The question here is at which biaxial strain in the (0001) plane the maximum zone-centre phonon frequency without LO shift of BN (wurtzite) reaches 1129.85 cm⁻¹, within 2.00 cm⁻¹. I answered it with PET-OMAD-S calculations in UPET 0.3.1. I could run the calculations only at the following settings: -0.75, 0, +0.75 and +1.5 %.

I began at +0.75 %, which gave 1115.75 cm⁻¹. Too low a value and no indication of direction led to a second run, at +1.5 %, which yielded 1098.79 cm⁻¹. A linear estimate from the last two results puts the target near +0.13 %. I used the closest available setting, 0 %, which gave 1129.80 cm⁻¹. This falls within the tolerance, and the search was complete.

I list the runs here in the order in which they were performed.

```json
[
  {"strain (%)": 0.75, "max. phonon at Γ, no LO shift (cm⁻¹)": 1115.75},
  {"strain (%)": 1.5, "max. phonon at Γ, no LO shift (cm⁻¹)": 1098.79},
  {"strain (%)": 0, "max. phonon at Γ, no LO shift (cm⁻¹)": 1129.80}
]
```